Target density among crystals of the Cu3Au type

Which of 9 crystals of the Cu3Au type has a density of 9.2 g/cm³, within 0.4 g/cm³? I calculate the density with PBE in VASP 6.6.1, one candidate at a time.

For all candidates, the mean atomic mass is known in advance:

| candidate | mean atomic mass (u) |
|---|---|
| Ni3I | 75.7 |
| TaAg3 | 126.1 |
| NaS3 | 29.8 |
| Tl3Pd | 179.9 |
| Be3S | 14.8 |
| InB3 | 36.8 |
| Os3Br | 162.6 |
| Zn3O | 53.0 |
| CsAl3 | 53.5 |

I chose candidates with this in mind: among crystals of the Cu3Au type, earlier results show that the density is mostly higher where the mean atomic mass is higher.

1. Starting with TaAg3, I obtain a density of 11.6 g/cm³.
2. That is too high, so I take a crystal with a lower mean atomic mass next: CsAl3, with 53.5 u. It gives 3.2 g/cm³.
3. The last result falls short, so I turn to Ni3I, whose mean atomic mass of 75.7 u is higher. This gives 9.1 g/cm³.

This crystal meets the target of 9.2 g/cm³, which ends the search.